The search covers 14 crystals that contain aluminium, with the goal of a bulk modulus of 197.4 GPa to within 7.0 GPa. Candidates are calculated one by one with SevenNet-0+D3(BJ) as implemented in SevenNet.

The table below lists the volume per atom of each candidate, taken from earlier calculations.

| candidate | structure | volume per atom (Å³) |
|---|---|---|
| Al3InO6 | R3 | 9.519 |
| Al5As4P | R3m | 22.223 |
| YScAl2O6 | P-3m1 | 11.123 |
| AlGa2Tl3TeSe5 | Cm | 28.373 |
| AlGaBP3 | Pm | 16.930 |
| AlInCu2O4 | C2/m | 11.970 |
| ScAl6InN8 | R-3m | 9.095 |
| Al4SnPbO8 | Pm | 14.224 |
| CdAl2O4 | spinel | 10.648 |
| AlGaIn2O6 | P-6m2 | 11.421 |
| Al2SeS | R3m | 22.745 |
| AlGaSe3 | Cm | 22.155 |
| Y2ScAlO6 | C2/m | 11.369 |
| AlGaSbAs | Cm | 25.573 |

In earlier results for crystals that contain aluminium, those with a larger volume per atom mostly had a lower bulk modulus. The search relies on this trend when choosing candidates. Starting with Al2SeS, the search obtains a bulk modulus of 20.3 GPa. Because the last result is too low, the search moves to a crystal with a smaller volume per atom, namely ScAl6InN8 (9.095 Å³). The result is 221.8 GPa. The last two results, joined by a straight line, indicate a volume per atom of about 10.748 Å³. The next candidate is therefore CdAl2O4, whose volume per atom of 10.648 Å³ is closest, and the calculation gives 183.2 GPa. Drawing a straight line through the two most recent results points to a volume per atom near 10.077 Å³. Among the crystals left, Al3InO6, at 9.519 Å³, is nearest, and its result is 201.2 GPa. This is close enough to the target of 197.4 GPa, and the search among the crystals ends here.